We look for a crystal among 10 crystals that contain nickel whose transverse speed of sound is 3.02 km/s, to within 0.04 km/s. Each candidate is calculated in turn with MACE-MPA-0, using MACE.

For all candidates, the mean atomic mass is known in advance. The values are as follows.

| candidate | structure | mean atomic mass (u) |
|---|---|---|
| Ni4Sb3S5 | R3 | 63 |
| Co2NiCu | P-6m2 | 60 |
| Ni3Pd2 | C2/m | 78 |
| CaNi3C | Pm-3m | 46 |
| NiPt2Ge2 | Amm2 | 119 |
| Al8NiRhIr2 | C222 | 63 |
| TiNi3 | Cu3Au type | 56 |
| Ti3Ni3Si2Ge | P-62m | 50 |
| Ni2PdPtSi2Ge2 | Pm | 78 |
| CoNiPtRu | P4mm | 103 |

For crystals that contain nickel, previous results indicate that the transverse speed of sound is mostly lower where the mean atomic mass is higher. This trend is used to choose candidates.

1. We start with Ni2PdPtSi2Ge2, which gives 2.52 km/s.
2. Since the value is too low, the next candidate is Ti3Ni3Si2Ge, with a lower mean atomic mass of 50 u. Its result is 3.42 km/s.
3. That is above the target, so we choose Ni4Sb3S5, whose mean atomic mass of 63 u is higher. It gives 2.71 km/s.
4. A straight line through the last two results places the target at a mean atomic mass of about 57 u. The closest remaining candidate is TiNi3 (56 u), which gives 3.50 km/s.
5. Following a straight line through the last two results, the target should lie near a mean atomic mass of 60 u. The closest remaining candidate, Co2NiCu at 60 u, gives 2.98 km/s.

Since this is within the tolerance of the target, no further crystals need to be examined.